Which pressure gives Y2PF3 (Cmmm) a band gap of 1.84 eV, within 0.01 eV, is the question here, and calculations with HSE06@PBE in GPAW 26.7.0 settle it. The crystal structures rest on a relaxation with r2SCAN, carried out before the present calculations. Only the settings 0, 2, 4 and 6 GPa enter the calculations, so the answer must come from among them.

Starting at 0 GPa, we find 1.87 eV. With the first run at the edge of the range and its value too high, every remaining candidate lies on one side. The search turns to 4 GPa and obtains 1.80 eV. The linear estimate from the last two runs points to about 1.7 GPa. We run the nearest available setting, 2 GPa, and obtain 1.84 eV. That meets the target: at 2 GPa, the result is 1.84 eV, after three runs in all.